We seek, among 13 crystals with the half-Heusler structure, a crystal whose Drude plasma energy is 3.977 eV to within 0.100 eV. Each candidate is calculated in turn using PBE in VASP 6.6.1.

The table lists the Fermi velocity of every candidate, taken from earlier calculations.

| candidate | mean Fermi velocity (×10⁵ m/s) |
|---|---|
| MnAuSb | 4.46 |
| HfCoSi | 1.77 |
| MnPtAs | 6.24 |
| MnPtSb | 7.04 |
| HfVSi | 2.92 |
| MgCuSn | 9.77 |
| LiMgSn | 8.27 |
| HfTiSi | 1.68 |
| MnNiSb | 7.87 |
| AlCuIr | 4.83 |
| MgAuSn | 9.70 |
| MgPtSb | 7.69 |
| MnPtSn | 5.17 |

For crystals with the half-Heusler structure, earlier results indicate that the Drude plasma energy is mostly higher where the Fermi velocity is higher. The choice of candidates follows this trend.

Start with MgAuSn. The result is 6.365 eV. The value exceeds the target, so the choice moves to a lower Fermi velocity. MnAuSb (4.46 ×10⁵ m/s) gives 3.948 eV. This crystal is the one sought, and the search ends.